Finding the pressure that gives TaNbCN (Cm) its target volume per atom

We want the pressure at which the volume per atom of TaNbCN (Cm) comes to 10.844 Å³, give or take 0.010 Å³. Calculations with PET-OMAD-S in UPET 0.3.1 should tell us. The choice is restricted to the settings we can actually run, which are 0, 1.5, 3, 4.5 and 6 GPa.

We start at 1.5 GPa and get 10.899 Å³. So far the result is too high. We know that pressure lowers the volume per atom, so that points to 3 GPa as the next setting. It gives 10.843 Å³.

Good enough: it is inside the tolerance band around 10.844 Å³, so no further runs are needed. An interpolation between the runs gives about 2.97 GPa as the setting for exactly 10.844 Å³.